Objective: find the pressure at which the band gap of KLaS2 (R-3m) reaches 2.361 eV within 0.009 eV. Each run is a PBEsol calculation in SIESTA. Runs are available only at the following settings: 0, 1.5, 3 and 4.5 GPa.

The initial calculation at 0 GPa yields 2.421 eV.

The initial run, at the outermost available setting, gave a value that is too high. One side of the range is left. 3 GPa is tried next and yields 2.294 eV.

A straight line through the two most recent results crosses the target at approximately 1.4 GPa. Calculated at 1.5 GPa: 2.357 eV.

This meets the target: at 1.5 GPa the value is 2.357 eV. The search used three runs.